You wanted to know what strain along [111] under uniaxial stress brings the uniaxial stress of InTe (rock salt) to −0.81 GPa, give or take 0.09 GPa. I ran PET-OMAD-S calculations in UPET 0.3.1 to find out. Bear in mind that the only settings available for runs are -2.4, -1.2, +1.2 and +2.4 %.

I started at −1.2 %, which gave −0.43 GPa. Because more stretching needs more tensile stress, a value that is too high tells you which side of the range to search. I therefore went to −2.4 % and got −0.83 GPa. That falls within the tolerance, so no further runs were needed.